Screening crystals of space group I-4m2 for a target formation energy

To identify which of 10 crystals of space group I-4m2 has a formation energy of -2.9099 eV/atom, within 0.1000 eV/atom, candidates are calculated singly with PBE in CP2K 2026.2.

For every candidate, the mean atomic mass is known in advance, as listed here.

```
candidate    mean atomic mass (u)
Al2InSbAs2                     73
HfVO4                          49
YAl2Ga4SbN8                    41
MgHg4S5                        99
Al8Sb4AsP3                     54
ZnHg2S3                        94
W4BS                          130
W4BO                          127
W4BSe                         138
ScTaO4                         48
```

The choice of candidates follows a trend seen in earlier results for crystals of space group I-4m2, where a higher mean atomic mass mostly goes with a higher formation energy.

The calculation for W4BSe, chosen first, gives a formation energy of 0.8398 eV/atom.

The result is too high. The next candidate, ScTaO4, has a lower mean atomic mass (48 u) and gives -3.2609 eV/atom.

A straight line through the last two results puts the target at a mean atomic mass of about 56 u. Of the remaining candidates, Al8Sb4AsP3 comes nearest (54 u) and gives -0.3460 eV/atom.

Linear estimation from the last two results places the target near a mean atomic mass of 49 u. The closest remaining candidate is HfVO4, at 49 u, which gives -2.9069 eV/atom.

This lies inside the tolerance, which identifies this crystal as the one sought.